## Screening films that contain phosphorus for a target electron affinity

Using PBEsol in Quantum ESPRESSO, candidates from 9 films that contain phosphorus are calculated one after another to find an electron affinity of 3.937 eV, within 0.020 eV.

For each candidate, the band gap is already known from earlier calculations:

| candidate | crystal structure | film | band gap (eV) |
|---|---|---|---|
| AlGa2P3(100) | C2 | 11.6 Å | 1.078 |
| Al4GaP5(100) | Imm2 | 3.9 Å | 2.123 |
| Al3GaSb3P(010) | Cm | 8.5 Å | 0.735 |
| GaInP2(11-20) | P3m1 | 6.0 Å | 1.037 |
| GaP(10-10) | – | 10 Å, P at the surface | 1.307 |
| Al5AsP2N2(11-20) | R3m | 7.1 Å | 1.311 |
| B3P2N(110) | – | 10 Å, N at the surface | 0.636 |
| Ga2AsP(11-20) | P3m1 | 3.9 Å | 1.832 |
| Ga2InAs2P(100) | Imm2 | 4.0 Å | 1.416 |

Earlier results for films that contain phosphorus show that those with a larger band gap mostly have a smaller electron affinity, and this guides the choice. The search opens with Ga2AsP(11-20), which gives 3.832 eV. Since the result is below the target, the next candidate has a smaller band gap. The choice is Ga2InAs2P(100) (1.416 eV), which gives 3.831 eV. The result for Ga2InAs2P(100) moved away from the target, against the rule of thumb, so the band gap is not all that counts. The search continues. Since the result is below the target, the next candidate has a smaller band gap. The choice is GaP(10-10) (1.307 eV), which gives 3.934 eV. This crystal is the one the search was looking for, found after three runs.